Selecting a crystal by net spin moment per atom from crystals of space group Pmm2

Which of 12 crystals of space group Pmm2 has a net spin moment per atom of 1.01 μB, within 0.06 μB? We calculate the net spin moment per atom for one candidate at a time with r2SCAN in VASP. All calculations use structures relaxed beforehand with PBEsol. The following table lists the density of states near the Fermi level for each candidate, taken from earlier calculations.

```
candidate   DOS within 0.2 eV of the Fermi level (states/eV per atom)
KVTeO                                                            0.27
V2SnPbH2                                                         0.52
Fe2NiPt                                                          0.84
FeCoNiPt                                                         0.82
Mn2FeNi4Pt                                                       0.59
KVSO                                                             0.26
FeCoNi2                                                          0.58
MnCo2Ni4Pt                                                       0.91
MnFeCoNi5                                                        0.44
TiAlSb2O6                                                        0.12
KVSeO                                                            0.26
TiTlSeO                                                          0.36
```

Among crystals of space group Pmm2, a higher density of states near the Fermi level mostly goes with a larger net spin moment per atom, according to earlier results. The search uses this to choose among the candidates. A calculation on Mn2FeNi4Pt opens the search and returns 1.64 μB. Too high, so we turn to TiTlSeO, whose density of states near the Fermi level of 0.36 states/eV per atom is lower. It gives 0.11 μB. Joining the last two results by a straight line gives a density of states near the Fermi level of roughly 0.50 states/eV per atom. We take V2SnPbH2 (0.52 states/eV per atom), the nearest candidate left, and obtain 0.58 μB. A linear estimate from the last two results points to a density of states near the Fermi level near 0.67 states/eV per atom. The closest remaining candidate is FeCoNi2, at 0.58 states/eV per atom, and it yields 1.49 μB. Based on the completed runs and the rule that guides the search, the wanted crystal should show density of states near the Fermi level between 0.52 states/eV per atom and 0.58 states/eV per atom. None of the untried candidates lies in that window, so the search closes here. The nearest value belongs to V2SnPbH2, which gives 0.58 μB.